We seek a crystal with a longitudinal speed of sound of 4.42 km/s, within 0.08 km/s, among 13 crystals that contain bismuth. Each candidate is calculated in turn with MACE-MPA-0, using MACE. The mean nearest-neighbour distance of every candidate is known from earlier calculations. The following table collects these values.

```
candidate      structure  mean nearest-neighbour distance (Å)
CaBi2O6         P4_2/mnm                                 2.18
HfNiBi2O6             R3                                 2.12
LiTbBi      half-Heusler                                 2.88
BaBiAsO6            P312                                 2.01
Hf3Bi2S3           P-62m                                 2.65
MgBi2O6          P-42_1m                                 2.12
NiPbBi2O6             R3                                 2.17
Na2SnBi5          I4/mmm                                 3.48
In2CuBiSe2         I-4m2                                 2.63
CsNb2BiO7         P4/mmm                                 2.14
LiPb2BiO6             R3                                 2.20
In2Ni3Bi2           C2/m                                 2.66
Li2AgBi             Cmcm                                 2.85
```

Earlier results for crystals that contain bismuth show that the mean nearest-neighbour distance and the longitudinal speed of sound mostly move in opposite directions. This trend guides the choice of candidates.

1. The search starts with Na2SnBi5, which gives 2.58 km/s.
2. This result is too low. A crystal with a smaller mean nearest-neighbour distance is taken next. This is In2CuBiSe2, with a mean nearest-neighbour distance of 2.63 Å, and it gives 3.25 km/s.
3. Too low a value calls for a smaller mean nearest-neighbour distance. The candidate BaBiAsO6, with 2.01 Å, is calculated next and gives 4.61 km/s.
4. The value exceeds the target, so the search moves to a larger mean nearest-neighbour distance. The next candidate, HfNiBi2O6, has 2.12 Å. It yields 4.37 km/s.

This crystal is therefore the one sought, and the search ends.